Sought: the biaxial strain in the (0001) plane that gives ZnS (P6_3mc) a mean nearest-neighbour distance of 2.3483 Å ± 0.0010 Å. Method: PET-OMat-S. Program: UPET. Calculations are available only at -1.6, -0.8, 0, +0.8 and +1.6 %.

Run 1: 0 %, result 2.3586 Å. It is known that stretching a crystal usually moves its atoms apart. As the value so far is too high, the search continued with -0.8 %. The result was 2.3481 Å. This satisfies the tolerance for the target value 2.3483 Å, and the search ends after two runs.